## Locating the pressure at which Cd (hcp) attains a target maximum zone-centre phonon frequency without LO shift

For Cd (hcp), the pressure required for a maximum zone-centre phonon frequency without LO shift of 98.6 cm⁻¹ within 0.9 cm⁻¹ is located by successive PBEsol runs in Quantum ESPRESSO 7.5. Calculations are available only at the following settings: 0, 1, 2 and 3 GPa.

Starting at 0 GPa, the calculation returns 93.0 cm⁻¹.

An extreme setting was tried first. Its result was too low, which leaves only the settings on one side of it. Of these, 1 GPa is run next and gives 98.8 cm⁻¹.

With this result inside the tolerance, the search concludes after two runs.